### Screening of crystals of four elements for a target formation energy

Among 12 crystals of four elements, the aim was to find one with a formation energy of -2.18 eV/atom within 0.10 eV/atom. The formation energy was calculated for one candidate at a time with PBEsol in VASP.

Values of the mean nearest-neighbour distance from earlier calculations are given for all candidates in the table that follows.

<table>
<tr><th>candidate</th><th>structure</th><th>mean nearest-neighbour distance (Å)</th></tr>
<tr><td>Al3AsPN</td><td>P3m1</td><td>2.1486</td></tr>
<tr><td>CaNbVO6</td><td>Cm</td><td>1.8520</td></tr>
<tr><td>Mg2AlAgS4</td><td>Aem2</td><td>2.3263</td></tr>
<tr><td>HfVRuN3</td><td>I4mm</td><td>2.0179</td></tr>
<tr><td>Cs2CuSbBr6</td><td>P4/mmm</td><td>2.8619</td></tr>
<tr><td>Ag4TeSeS4</td><td>Cm</td><td>2.6063</td></tr>
<tr><td>K4CdAsP</td><td>R3m</td><td>2.9284</td></tr>
<tr><td>K2NbSbO6</td><td>Fm-3m</td><td>2.1496</td></tr>
<tr><td>Rb2ScInF6</td><td>Fm-3m</td><td>2.3140</td></tr>
<tr><td>Hf2SnPb3O9</td><td>P4mm</td><td>2.1373</td></tr>
<tr><td>La2MnZnO6</td><td>R-3</td><td>2.0080</td></tr>
<tr><td>Cd2SiGeP4</td><td>I-4</td><td>2.3369</td></tr>
</table>

For crystals of four elements, previous results indicated that a larger mean nearest-neighbour distance was mostly accompanied by a higher formation energy. This trend was used to choose the next candidate.

The search began with K4CdAsP, which gave -0.36 eV/atom.

The next candidate, Cd2SiGeP4, was chosen for its smaller mean nearest-neighbour distance of 2.3369 Å, because the previous value was too high. It gave -0.15 eV/atom.

The result of Cd2SiGeP4 did not follow the expected trend and moved away from the target. This indicated that the mean nearest-neighbour distance did not account for everything, and the search proceeded. Since the value exceeded the target, the next candidate had a smaller mean nearest-neighbour distance. This was CaNbVO6 (1.8520 Å), which gave -2.81 eV/atom.

Fitting a straight line to the last two points gave a mean nearest-neighbour distance of roughly 1.9668 Å for the target. The candidate nearest to this, La2MnZnO6 (2.0080 Å), gave -2.70 eV/atom.

The next candidate, K2NbSbO6, was chosen for its larger mean nearest-neighbour distance of 2.1496 Å, because the previous value was too low. It gave -2.17 eV/atom.

This value agreed with the target of -2.18 eV/atom within the tolerance, and the crystal was taken as the one sought.